## A crystal with a chosen band gap among crystals that contain germanium

Task: among 12 crystals that contain germanium, find one with a band gap of 6.360 eV, within 0.200 eV. Method: HSE06. Program: the unnamed code. One candidate per run. The structures used here come from a relaxation with LDA. That step came first. The mean atomic mass is already known for each candidate:

```
candidate   structure  mean atomic mass (u)
RuGe        CsCl type                  86.8
ZrSiGe2Se8       C2/m                  74.7
Si7Ge8Sn        F-43m                  56.0
Si2Ge3Sn         P3m1                  65.5
GeSnSeS3         C2/m                  61.1
MgGeO3            R-3                  29.0
YNbSiGeS8       I-4m2                  44.9
YNbSiGeO8       I-4m2                  34.2
ZrSiGe2O8        C2/m                  32.7
ZrSiGe2Te8       C2/m                 107.1
SiGeO4          P-6m2                  27.5
Si3Ge            P2/m                  39.2
```

Guide for the search: in earlier results for crystals that contain germanium, the band gap is mostly smaller where the mean atomic mass is higher.

1. The first candidate, YNbSiGeS8, gives 1.506 eV.
2. Too low. So the next candidate has a lower mean atomic mass. This is SiGeO4, at 27.5 u. Result: 6.329 eV.

This crystal meets the target. The search is complete.